Finding the biaxial strain in the (001) plane that gives TiO2 (Pbcn) a set minimum direct gap

At which biaxial strain in the (001) plane does TiO2 (Pbcn) reach a minimum direct gap of 4.790 eV, within 0.005 eV? GLLB-SC calculations in GPAW answer this. Structures: relaxed with PBEsol before these calculations. The available settings are -1.5, -1, -0.5 and 0 %, and no others.

The run at 0 % comes out at 4.884 eV. Since the first run, at an end setting, already gave a value that is too high, only one side is left. Next: -1 %, giving 4.824 eV. A straight line through the last two runs reaches the target near -1.57 %. The nearest available setting, -1.5 %, gives 4.791 eV. The target of 4.790 eV is met within the tolerance, and the search stops here.

In order, the runs were as follows.

```
strain (%),minimum direct gap (eV)
0,4.884
-1,4.824
-1.5,4.791
```